Which of 13 crystals that contain manganese has a Fermi velocity of 8.6 ×10⁵ m/s, within 0.2 ×10⁵ m/s? We calculate the Fermi velocity for one candidate at a time, with PBE in CP2K 2026.2. We take the structures as relaxed with PBEsol. The table gives the known mean atomic mass of each candidate.

| candidate | mean atomic mass (u) |
|---|---|
| MnPtSb (half-Heusler) | 123.9 |
| MnNiSb (half-Heusler) | 78.5 |
| MnAgO2 (R-3m) | 48.7 |
| MnWSi2 (Amm2) | 73.7 |
| MnNi2Sn (Heusler) | 72.8 |
| Ti2MnCo (P4/mmm) | 52.4 |
| MgMnBi (half-Heusler) | 96.1 |
| MnPd (P4/mmm) | 80.7 |
| MnGa2Co (P4/mmm) | 63.3 |
| MnAu2 (I4/mmm) | 149.6 |
| Mn2ZnAl (P4/mmm) | 50.6 |
| MnNi2Ge (Heusler) | 61.2 |
| MnCrTeS (P3m1) | 66.6 |

The choice follows a trend from earlier results for crystals that contain manganese: a higher mean atomic mass mostly comes with a higher Fermi velocity. Candidate one is MnPtSb. The calculation gives 7.7 ×10⁵ m/s. This is too low. So we pick a crystal with a higher mean atomic mass: MnAu2, with 149.6 u. It gives 8.6 ×10⁵ m/s. This is the crystal we are looking for, so the search ends.